Search for Si2PbC3 (P6_3mc): at what biaxial strain in the (11-20) plane is the mean nearest-neighbour distance equal to 1.9385 Å, within 0.0030 Å? Each run is a PET-OMat-S calculation in UPET. Runs are available only at -3, -1.5, 0, +1.5 and +3 %.

The first run is at +3 %. It gives 1.9697 Å.
The value so far is too high. Since stretching a crystal usually moves its atoms apart, the next setting is +1.5 %. It gives 1.9541 Å.
A straight line through the last two runs reaches the target at about 0.0 %. The nearest setting available is 0 %. It gives 1.9387 Å.
That is close enough to 1.9385 Å. Search done after three runs.

All runs are listed below in the order in which they were made.

| strain (%) | mean nearest-neighbour distance (Å) |
|---|---|
| 3 | 1.9697 |
| 1.5 | 1.9541 |
| 0 | 1.9387 |